### Determination of the biaxial strain in the (110) plane required for a target volume per atom in BaZrO3 (cubic perovskite)

The aim was to identify the biaxial strain in the (110) plane at which BaZrO3 (cubic perovskite) has a volume per atom of 14.920 Å³, within 0.030 Å³. To this end, PBEsol calculations were carried out with VASP. Runs can be performed only at the settings -1, 0, +1 and +2 %, and no intermediate values are accessible.

A first run at 0 % gave 14.718 Å³.

The value obtained so far was too low. Since stretching a crystal usually gives it more volume, the search moved to +1 %, which gave 14.912 Å³.

The deviation from the target of 14.920 Å³ is smaller than the tolerance, and the search was stopped at this point.